We look for a density of 6.9 g/cm³, within 0.3 g/cm³, among 12 crystals of space group I4/mmm. The density is calculated with r2SCAN in GPAW 26.7.0, one candidate at a time.

For each candidate we already know the mean atomic mass. The table lists it.

```
candidate	mean atomic mass (u)
Cu2Pt	107
CaO2	24
BaO2	56
NaAgSe	70
ScAl2InAs4	64
Ni2PtSi6	53
SrNi2Ge2	70
Cd3PbSe2S2	96
Pd	106
HfCo2Si2	71
Lu2MgO4	63
SrO2	40
```

Earlier results for crystals of space group I4/mmm link the two properties: a higher mean atomic mass mostly comes with a higher density. This holds for crystals of space group I4/mmm, and we use it to guide the choice.

1. Our first calculation is for Pd. It gives 11.7 g/cm³.
2. The result is too high. We move to a lower mean atomic mass and take NaAgSe (70 u). It gives 3.7 g/cm³.
3. Too low. The next candidate should have a higher mean atomic mass. We choose Cd3PbSe2S2, whose mean atomic mass is 96 u, and get 6.9 g/cm³.

That is close enough to 6.9 g/cm³. This crystal is the one we wanted.